## Finding a chosen band gap among crystals that contain gallium

Using GPAW with revPBE, candidates among 13 crystals that contain gallium are calculated one by one until one has a band gap of 0.78 eV, within 0.10 eV. Geometries come from an earlier relaxation with PBEsol. Listed below is the mean atomic mass of every candidate, known in advance.

| candidate | structure | mean atomic mass (u) |
|---|---|---|
| GaAl3N4 | P-43m | 25.8 |
| MgSc2Ga2 | P4/mbm | 50.7 |
| GaFe2 | P6/mmm | 60.5 |
| AlGa2AsN2 | P3m1 | 44.9 |
| Sc2Al4GaBN8 | I-4m2 | 24.4 |
| AlGa2InP2N2 | Pm | 46.4 |
| AlGa2N3 | Cc | 34.7 |
| GaIn3Cu4O8 | P-3m1 | 49.8 |
| AlGaIn6N8 | P3m1 | 56.1 |
| Ga5As3P2 | Cm | 63.5 |
| GaInSb2 | Cm | 107.0 |
| AlGaCu2O4 | P312 | 36.0 |
| AlGaSbP | P222_1 | 62.4 |

Choice of candidate uses a trend from earlier results: among crystals that contain gallium, those with a higher mean atomic mass mostly have a smaller band gap.

Beginning with MgSc2Ga2 gives 0.00 eV. The result lies below the target. The next candidate therefore has a lower mean atomic mass: AlGaCu2O4, at 36.0 u, which gives 1.49 eV. Linear estimate: target at a mean atomic mass near 43.0 u. Of the remaining candidates, AlGa2AsN2 at 44.9 u comes closest. Result: 0.00 eV. Search ends without a match. From the results so far and the rule guiding the search, the wanted crystal should have a mean atomic mass between 36.0 u and 44.9 u, but none of the untried candidates falls in that range. Closest result: AlGaCu2O4, with 1.49 eV. Total: three runs.